At which biaxial strain in the plane normal to [001] does SnSe2 (CdI2 type) reach a shortest interatomic distance of 2.752 Å, within 0.003 Å? This is determined by calculations with r2SCAN+rVV10 in the unnamed plane-wave code. The data set contains runs at -1.91, -1.18, 0, +0.13, +1.16, +1.53 and +3.73 % and at no other settings.

Starting value: 2.715 Å at +0.13 %. +3.73 % is chosen next. The value so far is too low, and stretching a crystal usually moves its atoms apart. The run with +3.73 % gives 2.754 Å. The result matches 2.752 Å within the tolerance. The search ends after two runs. The interpolated setting for exactly 2.752 Å is about +3.545 %.